Which of the crystals of space group C2/m has the wanted formation energy?

The task is to find, among 14 crystals of space group C2/m, a crystal whose formation energy is -1.5314 eV/atom, to within 0.0700 eV/atom. Each candidate is calculated in turn with PBEsol in VASP 6.6.1. The mean atomic mass is already known for every candidate and is listed in the table below.

<table>
<tr><th>candidate</th><th>mean atomic mass (u)</th></tr>
<tr><td>TiMnSi2Pb2</td><td>95.6</td></tr>
<tr><td>Cd3Se4</td><td>93.3</td></tr>
<tr><td>ZrTa2C3</td><td>81.5</td></tr>
<tr><td>Ti3SiS8</td><td>35.7</td></tr>
<tr><td>ScGaIn2N4</td><td>50.0</td></tr>
<tr><td>Ti2CrN3</td><td>31.6</td></tr>
<tr><td>SrCaAu4As4</td><td>121.5</td></tr>
<tr><td>Sc6GaInN8</td><td>35.4</td></tr>
<tr><td>AlGa2Cu3O6</td><td>37.8</td></tr>
<tr><td>ZrTaSi4</td><td>64.1</td></tr>
<tr><td>ScZnAu6</td><td>161.5</td></tr>
<tr><td>Li2ZnGeO4</td><td>27.0</td></tr>
<tr><td>Ge3Pb</td><td>106.3</td></tr>
<tr><td>TiRuSb2O6</td><td>48.8</td></tr>
</table>

Since earlier results for crystals of space group C2/m show that a higher mean atomic mass mostly goes with a higher formation energy, we can use the mean atomic mass to guide the choice. The first candidate is ZrTa2C3, with a formation energy of -0.7779 eV/atom. This is above the target. A lower mean atomic mass should help. Sc6GaInN8 has a mean atomic mass of 35.4 u, and its result is -1.5255 eV/atom. This crystal therefore meets the target, and the search stops after two runs.